# Finding the pressure that gives RbI (rock salt) a set effective hole mass

The task: find the pressure that gives RbI (rock salt) an effective hole mass of 1.03 mₑ, within 0.02 mₑ. We calculate with r2SCAN in GPAW 26.7.0. We restrict the search to the settings we can compute, which are 0, 1.5, 3 and 4.5 GPa.

Run one uses 0 GPa and yields 1.21 mₑ. The first run used a setting at one end of the range and gave a value that is too high. Only settings on one side remain. The next run therefore uses 3 GPa, which gives 0.92 mₑ. The linear estimate from the last two runs is about 1.9 GPa. The nearest setting we can use is 1.5 GPa. The result is 1.03 mₑ. The result is within the tolerance, so no further run is needed.